**Finding the strain along [010] under uniaxial stress that gives a target volume per atom for Si2GeSn3N8 (Pm)**

For Si2GeSn3N8 (Pm), I searched for the strain along [010] under uniaxial stress that gives a volume per atom of 13.96 Å³ within 0.01 Å³, using PBE in VASP 6.6.1. There are no runs outside -1.5, -0.75, 0, +0.75 and +1.5 %, so intermediate settings cannot be checked.

At 0 % the result is 13.83 Å³.

The last value is too low, and stretching a crystal usually gives it more volume. The next setting is therefore +0.75 %, with a result of 13.90 Å³.

The last two runs, joined by a straight line, reach the target at roughly +1.39 %. At +1.5 %, the nearest possible setting, the result is 13.96 Å³.

This is on target: 13.96 Å³ at +1.5 %. Total: three runs.